At which share of Ga replaced by Sn does the lattice parameter c of Ga2O3 (C2/m) reach 5.94 Å, within 0.02 Å? Calculations with r2SCAN in VASP answer this. We can run the calculation at 0, 8.33, 12.5 and 25 % only.

The calculation at 0 % comes first. It gives 5.83 Å.

Run one used an end setting and came out too low. That leaves settings on one side only. Next is 12.5 %, which gives 6.01 Å.

A linear estimate from the last two runs gives about 7.6 %. The closest setting we can use is 8.33 %. The result is 5.94 Å.

The value lies within the tolerance, so we stop.